Finding a target elastic constant C12 among crystals that contain silver

We search 13 crystals that contain silver for an elastic constant C12 of 66.65 GPa, within 4.00 GPa. Each candidate is calculated in turn with PET-MAD-S 1.6 in UPET. The table below gives the formation energy of every candidate. These values come from earlier calculations.

| candidate | formation energy (eV/atom) |
|---|---|
| ScAg2Au (Heusler) | −0.28 |
| LiAl2AgTe4 (I-4) | −0.67 |
| TlAgSe2 (I-42d) | −0.26 |
| LiGaAg2 (Heusler) | −0.20 |
| MgAgAuSn (F-43m) | −0.16 |
| LiAlAg2 (Heusler) | −0.22 |
| Ag4AsBr (R-3m) | 0.02 |
| TiAg4S4 (I-42m) | −0.58 |
| LiInAg2 (Heusler) | −0.21 |
| InCuAg2 (I-4m2) | 0.04 |
| Li4AgI5 (I4/mmm) | −1.28 |
| AgAu2Pt (F-43m) | 0.06 |
| Cs2LaAgCl6 (Fm-3m) | −2.19 |

Earlier work on crystals that contain silver shows a trend. A higher formation energy mostly comes with a higher elastic constant C12. The next candidate is chosen with this in mind.

First comes Li4AgI5. Its result is 13.91 GPa. Too low. The next candidate should have a higher formation energy. TlAgSe2, at −0.26 eV/atom, gives 43.10 GPa. This is too low. So a crystal with a higher formation energy is next: AgAu2Pt, with a formation energy of 0.06 eV/atom. It gives 143.22 GPa. From the last two results, a linear estimate gives a formation energy of about −0.18 eV/atom. Among the remaining crystals, MgAgAuSn is nearest, at −0.16 eV/atom. The calculation gives 76.93 GPa. The last two results define a straight line. It meets the target at a formation energy of about −0.19 eV/atom. LiGaAg2, at −0.20 eV/atom, is nearest among those left. It yields 67.36 GPa. This crystal meets the target of 66.65 GPa. No more candidates need testing.